At what pressure does the bulk modulus of CdO (rock salt) reach 179 GPa, within 2 GPa? We answer this with PBEsol calculations in VASP 6.6.1. Calculations can only be run at the following settings: 0, 2, 4, 6 and 8 GPa.

Starting at 6 GPa, we obtain 175 GPa. That is too low, and one run does not show which way to go, so we tried 8 GPa next, which gives 184 GPa. The target of 179 GPa is bracketed by 6 GPa and 8 GPa, which sit next to each other among the settings. Neither result is within the tolerance. 6 GPa is the nearer, at 175 GPa, and a straight line between the two reaches the target at about 6.9 GPa.